Calculations in VASP with PBE are used here. They should find the pressure at which Zr2Hf5N7 (C2/m) reaches a lattice parameter c of 7.8427 Å, within 0.0040 Å. For this search, the available settings are 0, 3, 6 and 9 GPa. Values in between cannot be calculated.

We start at 9 GPa. The result is 7.8178 Å. Our value is too low. Because pressure usually shortens the lattice parameters, the search moves toward 6 GPa. That run gives 7.8446 Å. It meets the tolerance. In total the search took two runs.